# Locating a chosen formation energy among crystals that contain indium

The search concerns 13 crystals that contain indium, and the goal is a formation energy of -1.17 eV/atom, within 0.06 eV/atom. With PBE in SIESTA, the candidates are calculated one at a time. Values of the mean nearest-neighbour distance, known from earlier calculations, are available for all candidates and are gathered below.

| candidate | mean nearest-neighbour distance (Å) |
|---|---|
| In4SbAsP2 (Cm) | 2.64 |
| In2Cd (antifluorite) | 3.03 |
| AlInAs2 (P-4m2) | 2.55 |
| ZnInNiSn (P3m1) | 2.59 |
| CsInSO (Pmm2) | 2.43 |
| ScAlGaIn3N6 (Cm) | 2.03 |
| In3Ni2Cu2Sn (Pmm2) | 2.62 |
| Y2ScInN4 (I-4m2) | 2.34 |
| AlIn6As5P2 (Cm) | 2.59 |
| GaIn4As3P2 (R3m) | 2.59 |
| ScIn3 (Cu3Au type) | 3.21 |
| AlGa2InP4 (C2) | 2.43 |
| Li3GaIn2O6 (C2/m) | 2.12 |

Among crystals that contain indium, a larger mean nearest-neighbour distance has mostly gone together with a higher formation energy in earlier results, and the search makes use of this. The search starts with In4SbAsP2. Its formation energy is -0.19 eV/atom. Being too high, the value points to a smaller mean nearest-neighbour distance. Accordingly, Li3GaIn2O6 (2.12 Å) is calculated next, giving -1.81 eV/atom. A linear estimate from the two latest results places the target near a mean nearest-neighbour distance of 2.33 Å. Among the remaining candidates, Y2ScInN4 (2.34 Å) is closest, and its result is -1.42 eV/atom. Being too low, the value points to a larger mean nearest-neighbour distance. Accordingly, CsInSO (2.43 Å) is calculated next, giving -1.14 eV/atom. That matches the target of -1.17 eV/atom within the tolerance, so this is the crystal that was looked for.